The question is simple: for which biaxial strain in its plane does the work function of HfVS4 (single layer) come to 5.765 eV, within a margin of 0.010 eV? Calculations with PBEsol in VASP supply the answer. The choice is limited, as the calculations can be carried out only at 0, +1, +2 and +4 %.

The opening run is made at +4 % and returns 5.965 eV. The search began at an extreme setting, and the result came out too high. That leaves settings on one side only. Trying +1 % next gives 5.818 eV.

Drawing a straight line through the two most recent results puts the target near -0.1 %. We run at 0 %, the closest setting on offer, and get 5.763 eV. That lies within the tolerance, and no further runs are needed.